Search over biaxial strain in the (110) plane for a target band gap in GaN (zinc blende)

Our aim was to locate the biaxial strain in the (110) plane at which GaN (zinc blende) has a band gap of 2.752 eV, allowing a deviation of 0.030 eV, and we did this through a series of GLLB-SC calculations in GPAW 26.7.0. The geometries entering these calculations come from an earlier relaxation with PBEsol. The calculations could only be carried out at -2.4, -1.2, 0, +1.2 and +2.4 %, so the answer has to be read from these settings.

We began at -2.4 % and obtained 3.123 eV. Since the first result was too high and had come from a setting at the edge of the range, every remaining candidate lay on a single side of it. The search moved to -1.2 %, and this run gave 3.079 eV. The value moved toward the target but did not reach it, so we pushed on to 0 % and obtained 3.008 eV. Because the last step was too short, we took the next one further in the same direction, to +1.2 %, and obtained 2.735 eV. This lies within the tolerance, so the search ended here after four runs.